# Which of the crystals that contain tin has the Young's modulus we want

Here we have 14 crystals that contain tin, and we want the one whose Young's modulus is 70.86 GPa, give or take 6.00 GPa. The Young's modulus of each candidate gets calculated with SevenNet-l3i5 in SevenNet, one after the other. Here is the formation energy for every candidate, taken from earlier calculations:

```
candidate,formation energy (eV/atom)
BaHf2SnO6 (Pmm2),-2.9416
Fe2Sn3Pb (Fmm2),0.1185
Ba4TiNbSn2O12 (I4/mmm),-2.5678
ZrSnPb2O6 (R3m),-1.9156
BaZr2SnO6 (Pmm2),-2.8046
SrSnF4 (R-3m),-3.1170
NiCu2PdSn4 (P-3m1),-0.2080
CuAuSn2 (Pnnm),-0.0947
SrZrSnPbO6 (Pm),-2.3002
MgSi2SnO7 (C2),-2.4633
In2SnO5 (Pnma),-1.4526
Ge2SnTeSe2 (P-3m1),-0.2386
Cu5AuSn6 (P-3m1),-0.0426
BaCaSn2O6 (P4/mmm),-2.1233
```

We can lean on earlier results here. For crystals that contain tin, a higher formation energy mostly comes with a lower Young's modulus.

1. We start with Fe2Sn3Pb, whose Young's modulus comes out as 51.53 GPa.
2. Below the target. Next is Ge2SnTeSe2, whose formation energy is lower at -0.2386 eV/atom, giving 74.09 GPa.

Here we have it: this crystal is the one we wanted.